# Matching a set electron affinity among films with (11-20) faces

Target: an electron affinity of 4.673 eV, within 0.050 eV, among 10 films with (11-20) faces. Candidates are run one by one with WC in SIESTA. Structures were relaxed beforehand with PBE.

Candidates and their band gap, known from earlier calculations:

| candidate | crystal structure | film | band gap (eV) |
|---|---|---|---|
| AgBiAsI(11-20) | P3m1 | 8.5 Å | 0.6 |
| Mg3HgSeS3(11-20) | P3m1 | 8.3 Å | 2.2 |
| HgSnCO(11-20) | R3m | 14.5 Å | 0.2 |
| Ga2InAs3(11-20) | P3m1 | 6.3 Å | 0.4 |
| Sn2Pb3SeS4(11-20) | R3m | 8.5 Å | 1.1 |
| SiC(11-20) | wurtzite | 6.2 Å, H-capped | 3.3 |
| TiSiC2(11-20) | P3m1 | 6.4 Å | 0.8 |
| ZnAlInO4(11-20) | R3m | 8.2 Å | 1.7 |
| Si5Ge(11-20) | P3m1 | 5.9 Å, H-capped | 1.4 |
| InCuSeS(11-20) | P3m1 | 8.0 Å | 0.3 |

Earlier results show a pattern for films with (11-20) faces. Those with a larger band gap mostly have a smaller electron affinity, which guides the next pick.

First: AgBiAsI(11-20), with an electron affinity of 4.617 eV.

Too low. Next comes Ga2InAs3(11-20), with a smaller band gap of 0.4 eV, giving 4.521 eV.

The result for Ga2InAs3(11-20) moved away from the target, against the rule of thumb. Band gap is not all that counts. The search goes on. To bring the value up, HgSnCO(11-20) follows, whose band gap of 0.2 eV is smaller. Result: 4.755 eV.

A linear estimate gives a band gap of about 0.3 eV. The closest remaining candidate is InCuSeS(11-20), at 0.3 eV, with 4.660 eV.

This crystal is the one looked for, found after four runs.